# BN (P-6m2): band gap as a function of pressure

This entry seeks the pressure at which BN (P-6m2) has a band gap of 3.999 eV. A deviation of 0.008 eV is accepted. The runs use LDA in FLEUR. Before these calculations, all structures were relaxed with rev-vdW-DF2. The permitted settings are 0, 1.5, 3 and 6 GPa. Runs at other settings are not possible.

A first calculation at 0 GPa yields 4.156 eV. The opening run used the extreme setting at one end. Its value lay above the target. The remaining candidates all lie on one side of it. Of these, 3 GPa comes next. It yields 4.101 eV. The last step went the right way but not far enough. The next run is further on, at 6 GPa. It gives 3.994 eV. The result matches the target of 3.999 eV within the tolerance. The search stops after three runs. The exact target of 3.999 eV corresponds to roughly 5.86 GPa. This follows from interpolation between the runs.

The runs are summarized below. The rows follow the sequence of calculations.

```
pressure (GPa)  band gap (eV)
0                       4.156
3                       4.101
6                       3.994
```